At which pressure does the shortest interatomic distance of CuCrO2 (R-3m) attain 1.829 Å, within a tolerance of 0.001 Å? This question is addressed by PBEsol calculations in the unnamed plane-wave code. Runs could be performed exclusively at -2, 0, 0.9, 2.1, 4.5, 9 and 15 GPa, and no intermediate settings were considered.

A first calculation is made at 2.1 GPa, giving 1.824 Å. The value obtained so far is too low. Since pressure usually brings the atoms closer together, the next run used -2 GPa, which gave 1.834 Å. A straight line through the last two runs reaches the target at approximately 0.05 GPa. The nearest available setting, 0 GPa, gives 1.829 Å. The result agrees with the target of 1.829 Å within the tolerance, which concludes the search.